Among 12 crystals that contain bismuth, we look for one with an elastic constant C44 of 14 GPa, to within 2 GPa. Each candidate is calculated in turn, with MACE-MPA-0 in MACE 0.3.16. Earlier calculations give us the mean nearest-neighbour distance of every candidate, listed below.

```
candidate           mean nearest-neighbour distance (Å)
La2FeBiO6 (P-6m2)                                 2.197
AlGa2Bi3 (I-4m2)                                  2.769
TiBiO3 (R3m)                                      2.047
KHf2BiO6 (P4/mmm)                                 2.222
Th2BiIO2 (P4mm)                                   2.710
Ba2Ca2BiSbS (I4mm)                                3.040
CoBiSO2 (P4mm)                                    2.125
Rb6BiAs (P4/mmm)                                  3.780
CsLi6BiO6 (R-3m)                                  2.114
ScRu2BiO6 (R3)                                    2.104
La3BiCl4O4 (I4mm)                                 2.617
Mg4Bi2O (I4/mmm)                                  2.389
```

We can use a trend from earlier results. For crystals that contain bismuth, the elastic constant C44 is mostly lower where the mean nearest-neighbour distance is larger.

First up is ScRu2BiO6, with an elastic constant C44 of 51 GPa.

Above the target, so we choose Ba2Ca2BiSbS, whose mean nearest-neighbour distance of 3.040 Å is larger, and obtain 13 GPa.

This is the crystal we were looking for, found after two runs.